## Finding a given Debye temperature among crystals of three elements

Which of 17 crystals of three elements has a Debye temperature of 204 K, within 20 K? I calculated the Debye temperature for one candidate at a time, using PBEsol in Quantum ESPRESSO.

Earlier calculations already give the volume per atom of every candidate. They are listed below.

| candidate | volume per atom (Å³) |
|---|---|
| AlGaF6 (R-3) | 11.5 |
| BaCO3 (R3m) | 14.7 |
| Ba2ZnN2 (I4/mmm) | 21.9 |
| Rb4Br3Cl (Pm-3m) | 38.9 |
| Ga4SbP3 (P-43m) | 22.0 |
| HgCdTe2 (P3m1) | 34.6 |
| YHSe (P-6m2) | 16.0 |
| Zr2PC (P4/mmm) | 15.4 |
| BeMoO4 (F-43m) | 19.7 |
| Ta2VB6 (R-3m) | 8.7 |
| Ge3PbO8 (Immm) | 10.6 |
| SrCdF4 (R-3m) | 14.4 |
| Sc4AlRu3 (Im-3m) | 16.5 |
| Sc4AlN5 (I4/mmm) | 10.7 |
| FeSeS (P2_12_12) | 14.5 |
| BaPbO3 (cubic perovskite) | 15.7 |
| Ba2PCl (R-3m) | 34.1 |

Earlier results for crystals of three elements point to a rule that holds for most of them: a larger volume per atom goes with a lower Debye temperature. The candidates were picked on that basis. First candidate: Sc4AlRu3, giving 404 K. Too high. I moved to a larger volume per atom with Ba2ZnN2 (21.9 Å³), which gives 253 K. The last two results give a linear estimate of about 23.7 Å³ for the volume per atom. Among the remaining candidates, Ga4SbP3 is nearest at 22.0 Å³. It gives 368 K. Against the rule of thumb, Ga4SbP3 moved the value away from the target. The volume per atom evidently does not decide alone. I continued from there. Since the value is too high, the next choice is Ba2PCl, whose volume per atom is larger at 34.1 Å³. The result is 208 K. That meets the target of 204 K, and the search stops after four runs.